To establish the strain along [11-20] under uniaxial stress at which the transverse strain of Al2AsP (R3m) equaled 0.442 % to within 0.040 %, a series of GFN1-xTB calculations was run in tblite 0.8.0. Only the settings -1.5, -0.75, +0.75 and +1.5 % were available for the calculations.

A first calculation was performed at +1.5 % and yielded −0.428 %. The next step followed from the fact that a crystal that is stretched in one direction usually shrinks across it. Given that the value so far was too low, −0.75 % was evaluated and produced 0.210 %. A linear estimate based on the last two runs gave about −1.57 %, and the next calculation was made at the nearest setting, −1.5 %. It gave 0.415 %. With this value within the tolerance, the search ended.